The task was to find which of 14 crystals that contain lead had an elastic constant C11 of 78.20 GPa, within 10.00 GPa. The elastic constant C11 was calculated with LDA in SIESTA 5.4.2 for one candidate at a time.

The table below gives the mean nearest-neighbour distance for each candidate, taken from calculations made earlier.

```
candidate  structure  mean nearest-neighbour distance (Å)
Ti3Pb2S2        R-3m                                 2.52
CaPbSe2         R-3m                                 2.95
Cs2CdPbI6      Fm-3m                                 3.18
Mg2PbP2        P-4m2                                 2.69
TiSnPb2O6      Fm-3m                                 2.12
Li2CuPb        F-43m                                 2.72
Si7Pb          I-42m                                 2.38
Pb3Te2Se       P-3m1                                 3.13
GePbC2         P-4m2                                 2.07
SnPbP2           R3m                                 2.55
CdPbSe2         R-3m                                 2.87
PtPb2       fluorite                                 2.89
Li2CdPb      Heusler                                 2.87
Ba2TiPbO6      Fm-3m                                 2.15
```

For crystals that contain lead, earlier results had shown that the mean nearest-neighbour distance and the elastic constant C11 mostly moved in opposite directions, with a larger mean nearest-neighbour distance giving a lower elastic constant C11. We relied on this when choosing.

The calculation for the first candidate, Si7Pb, gave 131.77 GPa. With the result too high, we chose Ti3Pb2S2, whose mean nearest-neighbour distance of 2.52 Å was larger. Its calculation gave 142.89 GPa. Ti3Pb2S2 did not follow the rule of thumb, and its result ended further from the target. The mean nearest-neighbour distance therefore did not fully decide the outcome, and we carried on. Since the value was too high, the next candidate had a larger mean nearest-neighbour distance. This was Li2CuPb, with a mean nearest-neighbour distance of 2.72 Å, and it gave 80.15 GPa. This crystal met the requirement, and no further candidates were checked.